Target: a minimum direct gap of 0.55 eV for Ga5InAsP5 (P3m1), within 0.01 eV, to be reached by adjusting the strain along [0001] under uniaxial stress. Runs use PBE in the unnamed plane-wave code. Runs are possible only at -1, 0, +1 and +2 %.

At 0 % the result is 0.72 eV.

That is too high, and one run does not show which way to go, so a second run is made at +1 %. It gives 0.64 eV.

Following a straight line through the last two runs, about +2.1 % should hit the target. At +2 %, the nearest setting available, the result is 0.55 eV.

The search ends with this run, as the result lies within the tolerance.